**Cu2ZnSnSe4 (I-4): volume per atom against strain along [001] under uniaxial stress**

At which strain along [001] under uniaxial stress does Cu2ZnSnSe4 (I-4) have a volume per atom of 23.809 Å³, within 0.010 Å³? To be answered by PBE calculations in VASP 6.6.1. Runs are available only at -4.5, -3, -1.5 and 0 %.

Initial setting 0 %, result 23.989 Å³. The result is too high, and stretching a crystal usually gives it more volume. That points to -1.5 %, which was run next and gives 23.898 Å³. A line through the last two results gives about -3.0 %. Nearest setting is -3 %, result 23.807 Å³. The result is close enough to 23.809 Å³. Search ends.